The task is to find, among 11 oxygen vacancies, a crystal whose defect formation energy is 6.5 eV to within 0.1 eV. The defect formation energy is computed with PBEsol in the unnamed plane-wave code, one crystal after another.

The maximum shift of a host atom of every candidate is already known from previous calculations. The values are collected here:

```
candidate,crystal structure,defect,max. shift of a host atom (Å)
Zn4SiSnO8,I-4,"O vacancy (next to 1 Si), cell of 27 atoms",0.8
SiGeO4,C2,"O vacancy (site 3 of 5), cell of 35 atoms",0.7
SrTiO3,Amm2,"O vacancy (site 1 of 2), cell of 39 atoms",0.3
Mg2BiO4,spinel,"O vacancy, cell of 27 atoms",0.2
Ba2NaTa3O9,P-3m1,"O vacancy (5-fold site), cell of 29 atoms",0.0
SiCO4,P2,"O vacancy (site 2 of 6), cell of 35 atoms",0.5
TiO,C2/m,"O vacancy (site 1 of 3), cell of 29 atoms",0.1
Al4SnO8,C2/m,"O vacancy (next to 3 Al), cell of 25 atoms",0.1
K2CO3,C2/c,"O vacancy (site 2 of 2), cell of 35 atoms",0.3
NaLiNb2O6,R3,"O vacancy (3-fold site), cell of 39 atoms",0.2
Ba6Bi3O2,I4/mmm,"O vacancy, cell of 32 atoms",0.4
```

Among oxygen vacancies, a larger maximum shift of a host atom has so far mostly gone with a lower defect formation energy. This guides the choice of the next candidate. Our first candidate, the O vacancy in SiGeO4, gives 3.8 eV. With the value too low, the next choice is the O vacancy in SrTiO3, which has a smaller maximum shift of a host atom of 0.3 Å and gives 5.3 eV. A linear estimate from the last two points suggests a maximum shift of a host atom near 0.0 Å. The closest remaining candidate is the O vacancy in Ba2NaTa3O9, at 0.0 Å, which gives 6.7 eV. The value exceeds the target. Next is the O vacancy in TiO, with a larger maximum shift of a host atom, namely 0.1 Å. The calculation gives 6.5 eV. That makes it the crystal we set out to find.